Picking a crystal by its density from crystals of space group R3m

In this exercise I search 12 crystals of space group R3m for a density of 3.58 g/cm³, within 0.08 g/cm³, calculating one candidate at a time with r2SCAN in VASP 6.6.1. I list the known mean atomic mass for each candidate here.

```
candidate,mean atomic mass (u)
Ga4Sb2PN,71
Sn2AsP,86
Al4Sb2PN,50
Ga2SbAs,84
Al5As2P2N,36
SiGeSn2,85
ZnCdTeSe,96
ScB4As5,46
Al3B2As3P2,39
MgSnAsP,62
In4Sb2PN,93
ZrPbPI,114
```

In earlier results for crystals of space group R3m, the mean atomic mass and the density mostly rise together: a higher mean atomic mass usually means a higher density. I let this guide the search.

The first candidate is MgSnAsP, and its density comes out as 3.91 g/cm³. This is too high, so I take a crystal with a lower mean atomic mass next: Al4Sb2PN, whose mean atomic mass is 50 u. It gives 3.74 g/cm³. From a linear estimate through the last two results, I expect the target near a mean atomic mass of 39 u. The closest remaining candidate is Al3B2As3P2, at 39 u. It yields 3.54 g/cm³. That fits 3.58 g/cm³ within the tolerance, and the search ends after three runs.